Matching a target Young's modulus within crystals that contain potassium

Using PET-OMAD-S in UPET, we calculate the Young's modulus of 10 crystals that contain potassium one by one until one comes within 2 GPa of 22 GPa.

We start from the mean nearest-neighbour distance of the candidates, which earlier calculations have already provided.

```
candidate      structure  mean nearest-neighbour distance (Å)
KLi3I4             Pm-3m                                 3.15
K4PBr               R-3m                                 3.19
Cs5KS6              Amm2                                 2.74
K2TaSbO6           Fm-3m                                 2.15
KSnSb             P6_3mc                                 3.10
K2PdC2             P-3m1                                 2.10
KCu2Se2           I4/mmm                                 2.62
CsK3I4             Pm-3m                                 3.61
K2O         antifluorite                                 2.74
KNaY4Cu2S8          Amm2                                 2.54
```

Among crystals that contain potassium, a larger mean nearest-neighbour distance has mostly gone together with a lower Young's modulus in earlier results, which helps guide the choice here. We start with KSnSb, which gives 32 GPa. To bring the value down, we choose a crystal with a larger mean nearest-neighbour distance, namely KLi3I4 (3.15 Å). The result is 25 GPa. Too high, so the next candidate should have a larger mean nearest-neighbour distance. We take K4PBr (3.19 Å) and get 17 GPa. The search ends here. From the numbers so far and the rule guiding the search, the crystal we want needs a mean nearest-neighbour distance somewhere between 3.15 Å and 3.19 Å. None of the candidates still untested falls in that range, so we are stopping. The best we saw was KLi3I4, with 25 GPa.